For NaLiNb2O6 (R3), the minimum direct gap should come to 3.295 eV, within 0.006 eV, and the task is to find the biaxial strain in the (0001) plane that does this. Calculations are made with PBEsol in FLEUR. Runs are possible only at the following settings: -3.6, -2.4, -1.2 and 0 %.

At 0 % the result is 3.164 eV. The value from the first run, taken at an end of the range, was too low. The settings left to try all lie on the same side of it. Of these, -1.2 % is next, with a result of 3.211 eV. A linear estimate from the last two points puts the target near -3.3 %. I run at -3.6 %, the closest setting, and get 3.294 eV. The result is within the tolerance, so no further runs are needed. The search took three runs in total.